## Determination of the biaxial strain in the (11-20) plane at which CoRh (WC type) attains a given volume per atom

For CoRh (WC type), the volume per atom depends on the biaxial strain in the (11-20) plane. The aim is to find the setting that gives 12.47 Å³ within a tolerance of 0.01 Å³, and PBEsol calculations in the unnamed code are used for this. Only a limited set of settings is available for the calculations, namely 0, +0.5, +1 and +1.5 %.

First, the calculation is carried out at 0 %. The result is 12.30 Å³.

The next setting is fixed by the observation that stretching a crystal usually gives it more volume. As the present value is too low, the run is made at +1 %. It gives 12.47 Å³. The required value, 12.47 Å³, is reproduced within the tolerance, and the search is concluded.